Selecting among crystals that contain nitrogen by their effective hole masses

Using CP2K at the PBEsol level, I search 10 crystals that contain nitrogen for an effective hole mass of 1.193 mₑ, with a tolerance of 0.030 mₑ, calculating one candidate at a time. The structures used here had been relaxed beforehand with r2SCAN, a different method. For each candidate, earlier calculations provide the minimum direct gap, which I list below.

```
candidate      structure  minimum direct gap (eV)
LaTiNO2       I2_12_12_1                     1.30
Ge3Sn3N8            R-3m                     0.59
LaZrNO2       I2_12_12_1                     2.46
Sc4InN5             R-3m                     1.33
LaHfNO2       I2_12_12_1                     2.72
ZrCdN2              P3m1                     1.24
Y2Sc3Al2InN8        Pmm2                     0.57
AlGa4InN6           P3m1                     0.82
Ga5AsP3N            Imm2                     0.40
Si2SnN4             Imma                     1.78
```

In earlier results for crystals that contain nitrogen, candidates with a larger minimum direct gap mostly showed a larger effective hole mass. I choose the next candidate accordingly.

LaZrNO2 is calculated first and gives 1.162 mₑ. The result falls short of the target. I therefore choose LaHfNO2, whose minimum direct gap is larger at 2.72 eV, and obtain 1.174 mₑ. The value agrees with 1.193 mₑ within the tolerance, so this crystal is the answer to the search.